Setting the ionisation energy of InSe (single layer) by varying the share of In replaced by Ga

The aim is the share of In replaced by Ga at which InSe (single layer) has an ionisation energy of 6.654 eV, to within 0.008 eV. Calculations use PBE0@PBE in GPAW. Before these calculations, all structures had been relaxed with PBEsol. Only the settings 0, 25, 62.5, 87.5 and 100 % are available for calculation, and no values in between can be run.

At 25 %, the first calculation gives 6.753 eV.

The value is too high. One run gives no direction, so the next run is at 87.5 %, giving 6.709 eV.

Still short of the target in the right direction, the search continues at 100 %. It gives 6.656 eV.

Since the result is within the tolerance, the search ends.